Calculations with PBEsol, performed in VASP, are used to determine the biaxial strain in the (001) plane at which GaInSe2 (P4/mmm) attains a volume per atom of 23.161 Å³, within 0.060 Å³. The admissible settings for a run are limited to 0, +1.5, +3 and +4.5 %.

Starting at 0 %, the calculation gives 22.458 Å³. At this stage the result was too low. It is known that stretching a crystal usually gives it more volume. Accordingly, the search moved to +3 %, where the calculated value was 23.190 Å³. As this is within the tolerance of the target value, no further runs were made. The search required two runs.